The task is to find the share of Sb replaced by As at which NbFeSb (half-Heusler) has an entropy at 298 K of 25.0 J/(K·mol of atoms), to within 0.1 J/(K·mol of atoms). The calculations use PBEsol in VASP 6.6.1. Only the following settings are available for runs: 0, 25, 50, 75 and 100 %.

At 75 %, the starting point, the result is 25.9 J/(K·mol of atoms). The first value lies above the target. To learn which way to move, we add a run at 50 %, giving 26.6 J/(K·mol of atoms). That step led away from the target, so we go to the other side, to 100 %, and find 25.0 J/(K·mol of atoms). This result is close enough to the target of 25.0 J/(K·mol of atoms), and we stop here after three runs.